In search of the right shear strain between [001] and [110]: the band gap of SrSe (rock salt)

Using PBE in GPAW, I looked for the shear strain between [001] and [110] at which the band gap of SrSe (rock salt) equals 2.152 eV to within 0.009 eV. I used crystal structures that had already been relaxed with PBEsol. The settings available to me were limited to 0, +2.25, +4.5 and +6.75 %.

At +4.5 %, the result is 2.036 eV.

That is too low, and one run does not tell me which way to go, so I tried +6.75 % next. It gives 1.974 eV.

By a straight line through the last two points, the target should lie around +0.3 %. At 0 %, the nearest setting, the result is 2.147 eV.

Since this is within the tolerance, there was no need for another run.